**Searching crystals that contain magnesium for a target elastic constant C44**

Goal: find which of 12 crystals that contain magnesium comes to an elastic constant C44 of 18.2 GPa, within 3.0 GPa. I ran PW91 in SIESTA, one candidate after another.

From earlier calculations I have the volume per atom for every candidate:

| candidate | structure | volume per atom (Å³) |
|---|---|---|
| MgCdAsCl | P-6m2 | 26.5 |
| MgSiAs2 | I-42d | 24.5 |
| KMgSb | P4/nmm | 32.6 |
| KMgAs | P4/nmm | 27.6 |
| Mg3TeSeS | P3m1 | 28.4 |
| Mg2ZnCdO4 | P4mm | 11.0 |
| Li2MgPb | P6_3/mmc | 23.4 |
| MgO | zinc blende | 12.4 |
| KMgBi | P4/nmm | 34.5 |
| MgTe | zinc blende | 34.9 |
| MgAg | CsCl type | 18.4 |
| MgSiP2 | I-42d | 21.6 |

The choice follows a trend seen earlier among crystals that contain magnesium, where a larger volume per atom mostly goes with a lower elastic constant C44. For MgO, the first one I calculated, the elastic constant C44 is 78.5 GPa. Above the target, so I went to a larger volume per atom. KMgSb (32.6 Å³) gives 11.4 GPa. Linear estimate: volume per atom of about 30.6 Å³. Nearest candidate left: Mg3TeSeS (28.4 Å³), result 13.2 GPa. From a linear estimate over the last two runs, the volume per atom should be about 16.7 Å³. The closest remaining candidate is MgAg at 18.4 Å³, which gives 51.9 GPa. The linear estimate from the last two points gives a volume per atom of about 27.1 Å³. Of the remaining crystals, KMgAs comes closest at 27.6 Å³, with 13.8 GPa. By a straight line through the two latest results, the target lies near a volume per atom of 26.5 Å³. So next is MgCdAsCl, at 26.5 Å³: 18.1 GPa. That matches the target of 18.2 GPa within the tolerance, so this crystal is the one, found after six runs.